The electron affinity across films with (010) faces: looking for a given value

This section searches 15 films with (010) faces for one with an electron affinity of 4.205 eV. A deviation of 0.100 eV is allowed. Each candidate is calculated separately with LDA in GPAW 26.7.0. Before these calculations, all structures were relaxed with PBEsol. For each candidate, the band gap is already known from earlier work. The table shows these values.

```
candidate          crystal structure                   film  band gap (eV)
MgZn2CdTe4(010)                   Cm                  6.6 Å            1.7
AlGa2As2P(010)                  Imm2                 17.8 Å            0.8
K3S2Cl3O7(010)                     –  8 Å, S at the surface            3.3
Bi2Se3(010)                     Pnma                  6.2 Å            1.0
GeSnTe2(010)                      Cm                  6.4 Å            0.4
Ga5Sb4As(010)                     Cm                  4.3 Å            1.0
ZrTiPb2O6(010)                  Amm2                 16.0 Å            2.3
SrSnS3(010)                     Pnma                  3.9 Å            2.4
HfO2(010)                   P2_12_12                  7.7 Å            2.1
GaHO2(010)                      Pnma                  6.0 Å            2.9
ZnBe2CdTe3Se(010)                 Cm                  4.1 Å            2.8
Bi4Te3S3(010)                     Cm                  8.4 Å            0.8
ZrHfO4(010)                   P2_1/m                  7.1 Å            3.3
Ga2AsP(010)                       Cm                  5.9 Å            0.9
SrF2(010)                       Pnma                  5.7 Å            6.1
```

Earlier results for films with (010) faces show a trend. Those with a larger band gap mostly have a smaller electron affinity. We use this to guide the choice.

The search begins with Bi2Se3(010). Its electron affinity is 3.883 eV. This result is too low. So the next candidate should have a smaller band gap. I chose GeSnTe2(010), with a band gap of 0.4 eV. It gives 4.247 eV. The target of 4.205 eV is met within the tolerance. The search over crystals took two runs.